The task here is to find, among 9 crystals of space group P4/mmm that contain chlorine, a crystal whose maximum zone-centre phonon frequency without LO shift is 255.26 cm⁻¹ within 9.00 cm⁻¹. Each candidate is calculated in turn with MACE-MPA-0 in MACE. The table below lists the bulk modulus of each candidate, as known from earlier calculations.

| candidate | bulk modulus (GPa) |
|---|---|
| CsSnI2Cl | 18 |
| Cs2SnPbCl6 | 22 |
| CsCaI2Cl | 17 |
| CsSrI2Cl | 14 |
| CsBaI2Cl | 12 |
| Ag6IClO2 | 63 |
| Tl2ICl | 15 |
| Cs2NaLaCl6 | 16 |
| Rb6IClO2 | 19 |

Among crystals of space group P4/mmm that contain chlorine, a higher bulk modulus mostly goes with a higher maximum zone-centre phonon frequency without LO shift, as earlier results show. This tells us which candidates to try first.

The search opens with CsSnI2Cl, which gives 57.31 cm⁻¹. To raise the value, the next candidate is Ag6IClO2, with a higher bulk modulus, namely 63 GPa. Its result is 372.60 cm⁻¹. Since the value is too high, we choose Cs2SnPbCl6, which has a lower bulk modulus of 22 GPa. The calculation yields 252.96 cm⁻¹. With this value inside the tolerance, the search is complete after three runs, and this crystal is the one sought.